## Target volume per atom for Ag2GeS3 (Cmc2_1): a scan over biaxial strain in the (100) plane

We seek the biaxial strain in the (100) plane for which the volume per atom of Ag2GeS3 (Cmc2_1) equals 21.705 Å³ within 0.020 Å³. The calculations are done with PBEsol using VASP. Only the settings 0, +0.8, +1.6 and +2.4 % were available for the runs.

The starting point is +1.6 %. It gives 21.762 Å³. The result so far is too high. It is known that stretching a crystal usually gives it more volume. The next run therefore uses +0.8 %. It gives 21.660 Å³. The target of 21.705 Å³ is not reached within the tolerance by any available setting. It lies between the results of the neighbouring settings +0.8 % and +1.6 %. The nearer result is 21.660 Å³, obtained with +0.8 %. A linear estimate places the target at about +1.15 %.